### Tuning the band gap of TiSiC2 (P3m1) by varying the biaxial strain in the (0001) plane

Using PBE in SIESTA 5.4.2, we searched for the biaxial strain in the (0001) plane at which the band gap of TiSiC2 (P3m1) came to 1.117 eV, within 0.006 eV. Before these calculations, all structures had been relaxed with LDA. For this question, the available settings were -1, 0, +1 and +2 %, and each run used one of these values.

I started at 0 %, which gave 1.077 eV. The value was below the target. Since one run could not show the direction, a second run was made at +1 %, which gave 1.120 eV. As this was close enough to 1.117 eV, the search was finished. By interpolating between the runs, I estimated that exactly 1.117 eV would be reached at about +0.93 %.